## Screening of crystals of space group R3m for a target maximum zone-centre phonon frequency without LO shift

It is to be found which of 9 crystals of space group R3m reaches a maximum zone-centre phonon frequency without LO shift of 170.73 cm⁻¹ to within 20.00 cm⁻¹. For this, r2SCAN calculations in the unnamed plane-wave code are run on one candidate at a time. The following table lists the volume per atom of the candidates, taken from earlier calculations.

| candidate | volume per atom (Å³) |
|---|---|
| AlGa4Sb5 | 28.96 |
| NbVCS | 12.77 |
| Ga4SbAs2P | 23.56 |
| HfGe2N4 | 11.21 |
| B7Sb2As2P3 | 14.04 |
| Al2Ga3Sb5 | 29.10 |
| Cd2TeSe | 31.97 |
| SnPb3Te2Se2 | 31.58 |
| CrAgS2 | 18.32 |

The selection is guided by a trend seen in earlier results for crystals of space group R3m: where the volume per atom is larger, the maximum zone-centre phonon frequency without LO shift is mostly lower.

A first calculation was made for AlGa4Sb5, giving 325.25 cm⁻¹.

Since the result was too high, Cd2TeSe was chosen next for its larger volume per atom of 31.97 Å³. A value of 172.94 cm⁻¹ was obtained.

Since this crystal meets the target, it is taken as the result of the search, which required two runs.